## A target effective electron mass among crystals of three elements

This brief searches 11 crystals of three elements for an effective electron mass of 0.417 mₑ within 0.030 mₑ. Candidates are calculated one by one with r2SCAN+rVV10 in the unnamed plane-wave code. Earlier calculations give the following minimum direct gap for each candidate.

```
candidate  structure  minimum direct gap (eV)
Cs2Pb2O3        R-3m                     1.48
ZnPb2F6       I4/mmm                     4.66
CrWO6             Pm                     2.80
B6AsN5           R32                     2.07
SnPBr           P3m1                     1.36
Si3GeO8         Cmmm                     4.96
K2PtCl4       P4/mmm                     2.12
In5As3P2         R3m                     0.42
AlGa2N3         Fmm2                     2.24
SrSnO2          P4mm                     1.66
CdSn5S6           Pm                     0.90
```

Among crystals of three elements, a larger minimum direct gap has mostly gone with a larger effective electron mass in earlier results. The choice follows this. Starting with CrWO6, the calculated effective electron mass is 1.649 mₑ. As the value is above the target, In5As3P2 is chosen next for its smaller minimum direct gap of 0.42 eV. It yields 0.033 mₑ. A straight line through the last two results puts the target at a minimum direct gap of about 0.99 eV. Of those left, CdSn5S6 comes nearest (0.90 eV) and gives 0.373 mₑ. Drawing a straight line through the last two points gives a minimum direct gap of roughly 0.96 eV. Nearest among the rest is SnPBr (1.36 eV), yielding 0.416 mₑ. That matches the target of 0.417 mₑ within the tolerance, so this is the crystal looked for, found after four runs.